Target: an isotopically pure lattice thermal conductivity at 300 K of 170.5 W/(m K) for B6P (R-3m), to within 4.0 W/(m K), by varying the biaxial strain in the (0001) plane. Calculations were done with PBEsol in GPAW 26.7.0. Only -1.2, 0, +1.2 and +2.4 % can be used as settings for the runs.

The first run, at 0 %, gives 224.9 W/(m K). That is too high, and one run does not show which way to go, so we tried +1.2 % next, which gives 198.8 W/(m K). Drawing a straight line through the last two results suggests about +2.5 %. The nearest setting we can use is +2.4 %, giving 172.2 W/(m K). That is within the tolerance of the target, so the search stops here.